**Finding the biaxial strain in the (110) plane at which VO2 (rutile) reached the density we wanted**

We used the unnamed code with PBEsol to work out which biaxial strain in the (110) plane gave VO2 (rutile) a density of 4.77 g/cm³, allowing 0.01 g/cm³ either way. Only the settings -0.75, 0, +0.75 and +1.5 % are admissible for the calculations.

At +0.75 %, the starting point, the calculation gave 4.72 g/cm³. At this point the value was too low. We knew that stretching a crystal usually lowers its density, so we moved to 0 %, which gave 4.78 g/cm³.

So we had hit the target within the tolerance and stopped. For exactly 4.77 g/cm³, interpolating between the runs gave a setting of about +0.125 %.